The question is which of 12 crystals that contain niobium has a formation energy of -0.92 eV/atom, within 0.10 eV/atom. The formation energy is calculated with LDA in SIESTA, one candidate at a time. The candidates and their mean nearest-neighbour distance, as known from earlier calculations, are set out below.

| candidate | structure | mean nearest-neighbour distance (Å) |
|---|---|---|
| NbRuN | P4/nmm | 2.0365 |
| Nb3Al5 | P4/mmm | 2.7583 |
| NbPO4 | Cmmm | 1.7571 |
| Ba2TiNbO6 | P4/mmm | 2.1521 |
| Ta3Nb2VN6 | P3 | 2.0255 |
| NbWMo2Se8 | Pmm2 | 2.5392 |
| Nb3RuO8 | Immm | 1.9927 |
| NbSi2 | Fddd | 2.5328 |
| NbGa2 | P6/mmm | 2.6114 |
| Li2Nb2PbO7 | I4/mmm | 2.0219 |
| Ta3Nb3C2N4 | Pmm2 | 2.1941 |
| Ta3Nb3PN5 | C2 | 2.1900 |

The choice was guided by earlier results for crystals that contain niobium, in which a larger mean nearest-neighbour distance usually accompanied a higher formation energy. A calculation for Li2Nb2PbO7, the first candidate, yields -2.71 eV/atom. As the value is below the target, NbSi2 is chosen next for its larger mean nearest-neighbour distance of 2.5328 Å, and it gives -0.61 eV/atom. This is too high, so a crystal with a smaller mean nearest-neighbour distance is taken next: Ta3Nb3C2N4, with a mean nearest-neighbour distance of 2.1941 Å. It gives -1.33 eV/atom. The search ended without a match. Taken together, the results and the rule that guided the search place the sought crystal at a mean nearest-neighbour distance between 2.1941 Å and 2.5328 Å, yet none of the remaining candidates falls within that interval. The closest value obtained was that of NbSi2, at -0.61 eV/atom.